# Looking through crystals that contain titanium for a crystal of the right density of states near the Fermi level

Among 12 crystals that contain titanium, the goal is a density of states near the Fermi level of 1.9 states/eV per atom, within 0.1 states/eV per atom. Candidates are calculated individually with SCAN using VASP. The atomic positions and cell shapes were taken from a prior PBEsol relaxation.

Here is the mean atomic mass of every candidate, which is already available.

```
candidate,structure,mean atomic mass (u)
ZrTi2C3,I4/mmm,37.2
HfTiNbN3,P3m1,60.2
Ti4C3N,R-3m,30.2
TiNbN2,P4/mmm,42.2
LaTi2SbO6,Cm,45.2
Ti2Ni3PdSi2,Pmm2,54.3
ZrHfTiN3,I4mm,59.9
TiAl4CoNi2,Pmmm,41.5
TiCuSn2O6,R3,44.5
TiTa,CsCl type,114.4
LiTiPt2,Heusler,111.2
TiRu2,Cmmm,83.3
```

Among crystals that contain titanium, the earlier results show a trend: a higher mean atomic mass mostly comes with a higher density of states near the Fermi level. This tells us where to look. Starting with LiTiPt2, the calculated density of states near the Fermi level is 0.6 states/eV per atom. That falls short, so the next candidate is TiTa, with a higher mean atomic mass of 114.4 u. Its result is 1.9 states/eV per atom. That is within tolerance, so this crystal is the answer to the search.